# A screen of crystals of space group P6/mmm by volume per atom

The question here is which of 15 crystals of space group P6/mmm reaches a volume per atom of 8.69 Å³, give or take 0.60 Å³. We calculated the volume per atom one candidate at a time, using PBEsol in VASP.

Here is the mean atomic mass of each candidate, which is known before the search starts.

```json
[
  {"candidate": "CoSi2", "mean atomic mass (u)": 38.4},
  {"candidate": "ZrGe2", "mean atomic mass (u)": 78.8},
  {"candidate": "LaNi2Cu3", "mean atomic mass (u)": 74.5},
  {"candidate": "Cr", "mean atomic mass (u)": 52.0},
  {"candidate": "Sc", "mean atomic mass (u)": 45.0},
  {"candidate": "TiB2", "mean atomic mass (u)": 23.2},
  {"candidate": "ZrTl2", "mean atomic mass (u)": 166.7},
  {"candidate": "La2O3", "mean atomic mass (u)": 65.2},
  {"candidate": "Ga", "mean atomic mass (u)": 69.7},
  {"candidate": "SrGe2Se3", "mean atomic mass (u)": 78.3},
  {"candidate": "ScSi2", "mean atomic mass (u)": 33.7},
  {"candidate": "YbRu3B2", "mean atomic mass (u)": 83.0},
  {"candidate": "CoSi", "mean atomic mass (u)": 43.5},
  {"candidate": "Hf", "mean atomic mass (u)": 178.5},
  {"candidate": "FeB2", "mean atomic mass (u)": 25.8}
]
```

Previous results for crystals of space group P6/mmm suggest that the mean atomic mass and the volume per atom tend to rise together: a higher mean atomic mass mostly means a larger volume per atom. We let this guide our choice.

For CoSi, our first candidate, we get a volume per atom of 12.19 Å³. The result is too high. TiB2, with a mean atomic mass of 23.2 u, is a candidate with a lower mean atomic mass, and it gives 8.38 Å³. This crystal fits the target of 8.69 Å³, and the search ends after two runs.